The question here is which of 11 crystals that contain selenium has a Fermi velocity of 3.3 ×10⁵ m/s, within 0.1 ×10⁵ m/s. We calculate the Fermi velocity for one candidate at a time, using PBE in GPAW 26.7.0.

Earlier calculations provide the mean nearest-neighbour distance of every candidate, as summarized in the following table.

\begin{tabular}{lrr}
\hline
candidate & structure & mean nearest-neighbour distance (Å) \\
\hline
YSe & rock salt & 2.882 \\
MnNiTeSe & P3m1 & 2.623 \\
HgSnSe2 & R-3m & 2.956 \\
Mn2TeSe & P4/mmm & 2.784 \\
InTlSeS & P4/mmm & 2.912 \\
CrCuSe2 & R-3m & 2.598 \\
MnCuSe2 & P3m1 & 2.426 \\
CuSe & wurtzite & 2.383 \\
HgPSe2 & R-3m & 2.744 \\
ScAgSe2 & P4/mmm & 2.753 \\
CoSe & NiAs type & 2.457 \\
\hline
\end{tabular}

To choose among the candidates, we relied on a trend seen in earlier results for crystals that contain selenium: a larger mean nearest-neighbour distance mostly comes with a higher Fermi velocity.

First we calculate MnNiTeSe and obtain 4.0 ×10⁵ m/s.

The result is above the target. We therefore pick CrCuSe2, whose mean nearest-neighbour distance is smaller at 2.598 Å, and obtain 4.1 ×10⁵ m/s.

With CrCuSe2 the value went the wrong way, contrary to the rule of thumb. This shows that the mean nearest-neighbour distance alone does not decide the result, and the search goes on. Since the value is too high, the next choice is CoSe, with a smaller mean nearest-neighbour distance of 2.457 Å. Its result is 3.4 ×10⁵ m/s.

CoSe gives 3.4 ×10⁵ m/s and meets the target after three runs.